**Tuning the mean nearest-neighbour distance of ScAlN2 (P3m1) through the biaxial strain in the (0001) plane**

The question is at what biaxial strain in the (0001) plane the mean nearest-neighbour distance of ScAlN2 (P3m1) equals 1.9456 Å, give or take 0.0010 Å. Each run is an r2SCAN calculation in VASP. Only a fixed set of settings can be run here: -3, -1.5, 0, +1.5 and +3 %.

We start at 0 % and get 1.9392 Å. The value so far is too low. Since stretching a crystal usually moves its atoms apart, the next setting to try is +3 %. It gives 1.9516 Å.

A linear estimate from the last two points puts the target near +1.5 %. We run the closest available setting, +1.5 %, and get 1.9454 Å. This meets the target, and we stop.